# NbAl3 (I4/mmm): adjusting pressure to obtain a required lattice parameter c

This brief records a search for the pressure that brings the lattice parameter c of NbAl3 (I4/mmm) to 8.2665 Å, to within 0.0100 Å, using PET-MAD-S 1.6 as implemented in UPET. The admissible settings are limited to 0, 5, 10 and 15 GPa.

At 0 GPa, the initial calculation yields 8.5588 Å. At this stage the result is too high. It is known that pressure usually shortens the lattice parameters. The search therefore moves to 10 GPa, where the value is 8.3480 Å.

The straight line through the previous two results meets the target at about 13.9 GPa. Taking the nearest available setting, 15 GPa, the value obtained is 8.2638 Å. This lies within the tolerance, and the search ends here.